Looking for the biaxial strain in the (100) plane that gives VWC2 (Pmm2) the wanted density

Goal for VWC2 (Pmm2): find the biaxial strain in the (100) plane at which its density reaches 11.166 g/cm³, within 0.020 g/cm³. We calculate this with PBE in VASP. The available settings are limited to -2.25, -1.5, -0.75 and 0 %, and the answer must be sought among these.

Starting point 0 %, result 10.783 g/cm³. -0.75 % is the next setting to try, since the current value is too low and stretching a crystal usually lowers its density. It comes out at 10.913 g/cm³. Going by a linear estimate, about -2.21 %. The nearest setting is -2.25 %, giving 11.180 g/cm³. That is within the tolerance, so the search stops here after three runs.